# Finding a crystal with a target band gap among crystals of 5 elements

The question here is which of 13 crystals of 5 elements has a band gap of 2.7 eV, within 0.2 eV. The band gap was calculated with HSE06@PBE in GPAW 26.7.0, for one candidate at a time. Before these calculations, the structures were relaxed with a different method, PBEsol. The mean atomic mass of every candidate is known in advance and is listed below.

| candidate | mean atomic mass (u) |
|---|---|
| Mg3SiGe2P3N3 (P31m) | 31.77 |
| ZnCdGePbO6 (R3) | 55.36 |
| AlGaAg2Se2S2 (P-4) | 66.81 |
| Zn3Be3TeSe3S2 (P31m) | 54.32 |
| Rb2BaMgP2O8 (P-3m1) | 37.32 |
| Tl2SnPbIBr5 (Pmmm) | 126.11 |
| MgAlGa3CdS8 (R3m) | 44.95 |
| Ba3TaGa3Si2O14 (P321) | 47.06 |
| MgZnCdHgS4 (P3) | 66.37 |
| Mg3Zn3Cd4Hg2S12 (P31m) | 62.69 |
| SrMgZrHfO6 (Pmm2) | 47.76 |
| MgGa2In2CdO8 (Cm) | 45.27 |
| Mg3ZnCd2Se3S3 (P31m) | 58.02 |

For crystals of 5 elements, earlier results indicate that the band gap is mostly smaller where the mean atomic mass is higher. The choice of candidates follows this trend.

The first candidate is Rb2BaMgP2O8, whose band gap comes out as 7.1 eV. Since the result is too high, we moved to a higher mean atomic mass and calculated Tl2SnPbIBr5 (126.11 u), obtaining 0.9 eV. The value lies below the target. A crystal with a lower mean atomic mass is therefore next: MgZnCdHgS4, whose mean atomic mass is 66.37 u. It gives 2.1 eV. The result falls short of the target, which points to a crystal with a lower mean atomic mass. For ZnCdGePbO6, with 55.36 u, the value is 2.0 eV. The rule of thumb fails for ZnCdGePbO6, whose result lies further from the target. The mean atomic mass alone does not determine the outcome, so we proceed with further candidates. Since the result is too low, we moved to a lower mean atomic mass and calculated MgGa2In2CdO8 (45.27 u), obtaining 2.9 eV. The search is complete: this is the crystal being looked for.